**A search among crystals that contain magnesium for a wanted band gap**

Calculations with PBE in GPAW are used to search 11 crystals that contain magnesium. The target is a band gap of 0.71 eV, with a tolerance of 0.10 eV. One candidate is calculated at a time. Each structure had first been relaxed with a different method, LDA. Below, the candidates appear with their known mean atomic mass.

\begin{tabular}{lrr}
\hline
candidate & structure & mean atomic mass (u) \\
\hline
MgBe2P2 & P-3m1 & 20.9 \\
MgO & rock salt & 20.2 \\
MgMn2Se4 & spinel & 64.3 \\
MgTiO3 & R-3 & 24.0 \\
MgCd2HgTe4 & Pm & 120.0 \\
Mg3Zn5Te2Se6 & P1 & 70.6 \\
Mg3Zr3Tl2 & Amm2 & 94.4 \\
MgZnO2 & Cmmm & 30.4 \\
MgAg & CsCl type & 66.1 \\
MgZn2CdO4 & P4/mmm & 41.4 \\
MgPbTeSe & P3m1 & 109.5 \\
\hline
\end{tabular}

Earlier results suggest a rule that holds for crystals that contain magnesium. Where the mean atomic mass is higher, the band gap is mostly smaller. We follow this rule in choosing candidates. The first candidate is MgPbTeSe. Its band gap comes out as 0.91 eV. This is too high. The next candidate should have a higher mean atomic mass. We take MgCd2HgTe4, with a mean atomic mass of 120.0 u. It gives 0.71 eV. With 0.71 eV for MgCd2HgTe4, the target is met. The search is finished after two runs.